We look for the biaxial strain in the (001) plane at which Cs2SnI6 (Fm-3m) has a minimum direct gap of 0.631 eV, within 0.020 eV, and run HSE06+D3(BJ) calculations in VASP to find it. A relaxation with PBEsol provides the crystal structures for these calculations. We pick the answer from -3, -2, -1 and 0 %, because those are the only settings we can run.

We start at 0 % and get 0.741 eV.

Our first run sits at an extreme setting, and its value comes out too high. Only settings on one side remain, so we try -2 % next, which gives 0.543 eV.

A straight line through the last two points meets the target at roughly -1.1 %. At -1 %, the nearest setting, we get 0.644 eV.

That is within the tolerance, so no further runs are needed.

The table gives the full list of runs in the order in which they were made.

\begin{tabular}{lr}
\hline
strain (\%) & minimum direct gap (eV) \\
\hline
0 & 0.741 \\
-2 & 0.543 \\
-1 & 0.644 \\
\hline
\end{tabular}